This section determines the biaxial strain in the (001) plane at which the density of La3Si2N3O4 (Immm) reaches 6.549 g/cm³, within 0.005 g/cm³. The answer is obtained from PBE calculations in Quantum ESPRESSO 7.5. The available runs are restricted to the settings 0, +0.75, +1.5 and +2.25 %.

Starting at 0 %, the calculation returns 6.627 g/cm³. The last value was too high. Because stretching a crystal usually lowers its density, the search continued at +0.75 %, where the value is 6.584 g/cm³. Drawing a straight line through the two most recent results gives about +1.36 % for the target. The run at +1.5 %, the nearest available setting, gives 6.547 g/cm³. This meets the target within the tolerance, and the search is concluded.